Target: a lattice parameter a of 7.366 Å ± 0.010 Å for Ga3Pt5 (Cmmm), by adjusting the pressure. Calculations: PET-MAD-S 1.6, UPET 0.3.1. Runs are only possible at the settings 0, 5, 10 and 15 GPa.

We start at 0 GPa and obtain 7.509 Å. So far the result is too high. It is known that pressure usually shortens the lattice parameters, so 5 GPa is the next setting to try. It gives 7.433 Å.

From a linear estimate the target lies at about 9.4 GPa. Running at the nearest setting, 10 GPa, yields 7.367 Å. That is close enough to the target of 7.366 Å, and no further runs are needed.